Sought: the biaxial strain in the (001) plane that gives SiGe5Sn4 (Imm2) a mean nearest-neighbour distance of 2.5841 Å ± 0.0030 Å. Method: r2SCAN. Program: the unnamed code. Calculations are available only at -1.5, 0, +1.5 and +3 %.

At +3 %, the calculation yields 2.6019 Å. The result is too high. The next setting, 0 %, was taken on the side indicated by the fact that stretching a crystal usually moves its atoms apart. It gave 2.5676 Å. By a linear estimate from the two latest runs, the target lies at about +1.4 %. The run is made at +1.5 %, the nearest possible setting, and gives 2.5846 Å. The deviation from the target 2.5841 Å is within the tolerance, so the search stops here.